To find which of 9 crystals of three elements reaches a maximum zone-centre phonon frequency without LO shift of 1069.69 cm⁻¹ within 30.00 cm⁻¹, the maximum zone-centre phonon frequency without LO shift is calculated for one candidate after another with PBEsol in Quantum ESPRESSO 7.5. Previously calculated bulk modulus for each candidate:

| candidate | structure | bulk modulus (GPa) |
|---|---|---|
| BAsO4 | I-4 | 52.15 |
| B6PN5 | R3 | 315.55 |
| Cd2HgF6 | P-3m1 | 105.91 |
| KAsS2 | R-3m | 49.97 |
| Zn2TeS | P3m1 | 60.57 |
| Zr2CN4 | P-3m1 | 169.97 |
| Y2ScN3 | Immm | 180.88 |
| ZrSO | P2_13 | 143.78 |
| HfTa3C4 | P4/mmm | 322.11 |

Trend from earlier results, limited to crystals of three elements: higher bulk modulus, mostly higher maximum zone-centre phonon frequency without LO shift. Candidates are picked accordingly.

1. The search starts with KAsS2, which gives 280.25 cm⁻¹.
2. The result falls short of the target. Next is a crystal with a higher bulk modulus, Y2ScN3 (180.88 GPa), which gives 529.46 cm⁻¹.
3. Since the value is below the target, a candidate with a higher bulk modulus follows: B6PN5, at 315.55 GPa. Result: 1089.48 cm⁻¹.

The target value 1069.69 cm⁻¹ is met by this crystal, and the search stops.